The goal here is to find the biaxial strain in the (111) plane at which BaSnO3 (cubic perovskite) has a density of 7.145 g/cm³, within 0.010 g/cm³. We answer this with PBEsol, using CP2K 2026.2. Keep in mind that the settings are fixed in advance. Only -3, -2, -1 and 0 % can be used.

The first run, at -1 %, gives 7.053 g/cm³. At this point the value is too low. It is known that stretching a crystal usually lowers its density, so the search moves to -2 %. The result there is 7.152 g/cm³.

With this result close enough to 7.145 g/cm³, the search ends after two runs. For exactly 7.145 g/cm³, interpolation between the runs gives a setting of about -1.93 %.